The question is which of 11 crystals that contain sodium reaches a maximum zone-centre phonon frequency without LO shift of 264 cm⁻¹ to within 30 cm⁻¹. Candidates are calculated one after another with PET-OMAD-S in UPET.

Known mean atomic mass of the candidates:

| candidate | mean atomic mass (u) |
|---|---|
| NaLiC2 (Imm2) | 13.5 |
| NaV2BiO7 (C2) | 40.5 |
| NaLiSc2S4 (P4/mmm) | 31.0 |
| Na4TlBrCl4 (R-3m) | 51.8 |
| Na3Sb (Fm-3m) | 47.7 |
| NaSrHg2 (Heusler) | 127.9 |
| NaI (rock salt) | 74.9 |
| Na2Mg3Te4 (P-43m) | 69.9 |
| NaAlGe (half-Heusler) | 40.9 |
| BaNaSi4 (P2/m) | 45.4 |
| NaAgB2Se4 (I422) | 58.5 |

Earlier results for crystals that contain sodium show that those with a higher mean atomic mass mostly have a lower maximum zone-centre phonon frequency without LO shift. This guides the choice of candidates.

First to be calculated is NaI, with 113 cm⁻¹. Since the value lies below the target, NaAgB2Se4 is chosen for its lower mean atomic mass of 58.5 u. Its result is 676 cm⁻¹. Estimate (straight line through the last two results): mean atomic mass about 70.5 u. Nearest remaining: Na2Mg3Te4 (69.9 u). Result: 272 cm⁻¹. The result matches the target of 264 cm⁻¹, so this crystal is the one looked for, found after three runs.